For AlGaSbAs (P3m1), the task is to tune the biaxial strain in the (0001) plane until the volume per atom is 24.8 Å³ to within 0.1 Å³. The calculations were done with PBEsol in VASP. Keep in mind that runs are only possible at -2, -1, 0, +1 and +2 %, so the answer has to be one of those settings.

The first run, at +2 %, gives 26.5 Å³.

The value so far is too high. Since stretching a crystal usually gives it more volume, the next setting to try is 0 %, which gave 25.7 Å³.

From the last two runs, a linear estimate gives about −2.2 %. The next run is at −2 %, the closest setting available, and it gives 24.9 Å³.

The search ends at −2 %, with 24.9 Å³ against 24.8 Å³, after three runs in total.